### The biaxial strain in the (0001) plane at which MgGeN2 (P3m1) attains a chosen Young's modulus

Using Quantum ESPRESSO with PBEsol, we looked for the biaxial strain in the (0001) plane at which MgGeN2 (P3m1) attains a Young's modulus of 183 GPa, accepting results within 1 GPa. Runs are available at -3, -1.5, 0, +1.5 and +3 % and at no other settings.

The first run, at -1.5 %, gives 188 GPa. The result is above the target, but from one run the direction to take is unclear. A run at +1.5 % gives 175 GPa. Following a straight line through the two most recent runs, we expect the target around -0.3 %. At 0 %, the nearest available setting, we obtain 183 GPa. This is close enough to 183 GPa to satisfy the tolerance, and the search stops at this point.